Finding the biaxial strain in the (0001) plane that gives MgS (P3m1) the desired band gap

Calculations with PBE in the unnamed plane-wave code were used to determine at which biaxial strain in the (0001) plane the band gap of MgS (P3m1) comes to 3.37 eV, within 0.01 eV. Runs are available at -1, 0, +1 and +2 % and at no other settings, which means the setting in question can only be one of these.

The initial run is made at −1 % and gives 3.40 eV. With the first run placed at an extreme setting and its result too high, the remaining choices all lay on one side of it. The search therefore continued with +1 %, and the result there was 3.24 eV.

Because the target lies between the values found at −1 % and +1 %, the next setting is 0 %, where the result is 3.37 eV. This lies within the tolerance, so the search ends here after three runs.

The following table gathers these runs, ordered as they were performed.

```
strain (%),band gap (eV)
-1,3.40
1,3.24
0,3.37
```